**Matching a set minimum direct gap among crystals of three elements**

Target: a minimum direct gap of 0.923 eV, within 0.200 eV, among 14 crystals of three elements. Calculations run one candidate at a time, with HSEsol in the unnamed plane-wave code. Before these runs, all structures were relaxed using PBEsol. Each candidate is listed with its mean atomic mass, which is already known.

| candidate | mean atomic mass (u) |
|---|---|
| Mg2Zn3S5 (R3m) | 40.51 |
| Zn2Sn5O7 (C2/m) | 59.74 |
| MgZnO2 (R-3m) | 30.42 |
| Mg3ZnO4 (Cmmm) | 25.29 |
| La2Ti2O7 (Cmc2_1) | 44.14 |
| NaAlO2 (R-3m) | 20.49 |
| Si2SnO6 (C222) | 30.10 |
| TaCu3Se4 (P-43m) | 85.93 |
| VBiSe4 (Cmcm) | 95.97 |
| ZrTi3O8 (P2) | 30.23 |
| LiBeN (P2_1/c) | 9.99 |
| In5As3P2 (R3m) | 86.08 |
| GaBO3 (R-3c) | 25.71 |
| Hf3Ge3N8 (Imm2) | 61.82 |

In crystals of three elements, mean atomic mass is a useful guide, since earlier results mostly pair a higher mean atomic mass with a smaller minimum direct gap. First candidate: LiBeN, with a minimum direct gap of 4.077 eV. That is too high, so the next candidate should have a higher mean atomic mass: Hf3Ge3N8, with 61.82 u, which gives 2.123 eV. A straight line through the last two results puts the target at a mean atomic mass of about 93.65 u. Of those left, VBiSe4 comes nearest (95.97 u) and gives 0.970 eV. That matches the target of 0.923 eV within the tolerance. Search done after three runs.